The task is to find the biaxial strain in the (110) plane at which MgZnTl2H6 (Fm-3m) has a band gap of 0.663 eV. A deviation of 0.008 eV is allowed. Each run uses PBEsol in VASP 6.6.1. The calculations can be done only at 0, +0.8, +1.6 and +2.4 %.

We start at 0 %. The result is 0.719 eV. The first run was made at an extreme setting. Its result was too high. That leaves only the settings on one side. The next choice is +0.8 %, which gives 0.680 eV. The step went in the right direction. It was not large enough. At +2.4 % we get 0.606 eV. The runs at +0.8 % and +2.4 % bracket the target. We try +1.6 %, which lies between them. The result is 0.642 eV. Here the target of 0.663 eV lies between two neighbouring settings, +0.8 % and +1.6 %. Neither of their results is within the tolerance. Of the two, +0.8 % comes closest, at 0.680 eV. Interpolating linearly, the target would be met at about +1.16 %.